# Finding a match for a specified net spin moment per atom among crystals that contain gadolinium

To find a crystal among 10 crystals that contain gadolinium whose net spin moment per atom equals 1.4 μB within 0.1 μB, we calculated the net spin moment per atom candidate by candidate using PBEsol in the unnamed code.

For each candidate, the mean nearest-neighbour distance obtained in earlier calculations is given in the table below.

| candidate | structure | mean nearest-neighbour distance (Å) |
|---|---|---|
| ThGd | CsCl type | 3.40 |
| LiGd | CsCl type | 3.20 |
| Gd4BiSbC4 | P4/mmm | 2.57 |
| Gd2GaAu2Bi | P-6m2 | 2.85 |
| GdCoNi4 | Cmmm | 2.45 |
| Th2GdFe9 | R3m | 2.57 |
| GdY3Ti4O12 | Pm | 2.06 |
| GdIn3 | Cu3Au type | 3.24 |
| ThGd2Fe9 | R3m | 2.54 |
| GdYSc2O6 | Pmn2_1 | 2.11 |

For crystals that contain gadolinium, a larger mean nearest-neighbour distance has mostly been found alongside a larger net spin moment per atom in earlier results, which informed the order in which candidates were examined. For the first candidate, ThGd, we obtain a net spin moment per atom of 3.6 μB. The value exceeds the target, and we therefore selected GdCoNi4, whose mean nearest-neighbour distance of 2.45 Å is smaller. Its calculation gives 1.6 μB. This is above the target, so we turned to a crystal with a smaller mean nearest-neighbour distance, namely GdYSc2O6 (2.11 Å), which gives 0.7 μB. The search does not yield a crystal with the desired properties. On the basis of the results already in hand and the rule that directed the choice of candidates, such a crystal would have a mean nearest-neighbour distance from 2.11 Å to 2.45 Å, but none of the untried candidates lies in this range. The nearest approach to it came from GdCoNi4, with 1.6 μB.